For Zr2Ru3MoSi3 (Amm2), we searched for the strain along [100] under uniaxial stress that brings the uniaxial stress to -2.92 GPa, allowing a deviation of 0.30 GPa, using PBEsol as implemented in VASP. Runs are available at -2, -1, +1 and +2 % and at no other settings.

A first run at -1 % returns -1.48 GPa. The value so far is too high. Since more stretching needs more tensile stress, the next run moved to -2 %, which gave -2.97 GPa. This is close enough to -2.92 GPa to satisfy the tolerance, and the search stops at this point.